### Matching a target net spin moment per atom within a set of crystals that contain vanadium

This search examines 15 crystals that contain vanadium for a net spin moment per atom of 0.066 μB, with a tolerance of 0.010 μB. Each candidate is calculated individually with PBEsol, using VASP. The geometries were taken from an earlier relaxation with PBE. For each candidate, the density of states near the Fermi level is available from earlier calculations. The values are as follows.

| candidate | structure | DOS within 0.2 eV of the Fermi level (states/eV per atom) |
|---|---|---|
| CaVO3 | cubic perovskite | 0.32 |
| SrMgVO4 | I4mm | 0.34 |
| TiVO4 | I-4m2 | 0.54 |
| VTeO | Cmmm | 0.76 |
| VO2 | P4_2/mnm | 0.52 |
| VGeO4 | Cmmm | 0.50 |
| VAl2BiO6 | R3 | 0.55 |
| VMnP | P4/nmm | 0.79 |
| VMoO5 | Amm2 | 0.37 |
| La2TiVO6 | P4/mmm | 0.46 |
| Zr3VN | Cmcm | 0.89 |
| TaV2MoO6 | R3 | 0.42 |
| VCr3C4 | Pmmm | 0.94 |
| VO2 | rutile | 0.52 |
| TaVSe5 | I4mm | 0.60 |

The choice of candidates is guided by earlier results for crystals that contain vanadium, in which a higher density of states near the Fermi level mostly accompanies a larger net spin moment per atom.

1. For VMnP, the first candidate, the net spin moment per atom comes out as 0.345 μB.
2. This is too high, so a crystal with a lower density of states near the Fermi level is taken next. The choice is VMoO5, with a density of states near the Fermi level of 0.37 states/eV per atom, and it gives 0.086 μB.
3. Drawing a straight line through the two most recent results, one expects the target at a density of states near the Fermi level of roughly 0.34 states/eV per atom. Among those left, SrMgVO4 (0.34 states/eV per atom) is nearest, and its result is 0.121 μB.
4. Contrary to expectation, the result for SrMgVO4 moves away from the target. Since the density of states near the Fermi level does not account for everything, the search is continued. Since the result is too high, the search moves to a lower density of states near the Fermi level. The candidate CaVO3, whose density of states near the Fermi level is 0.32 states/eV per atom, gives 0.067 μB.

The search among the crystals is therefore complete, with this crystal meeting the target of 0.066 μB.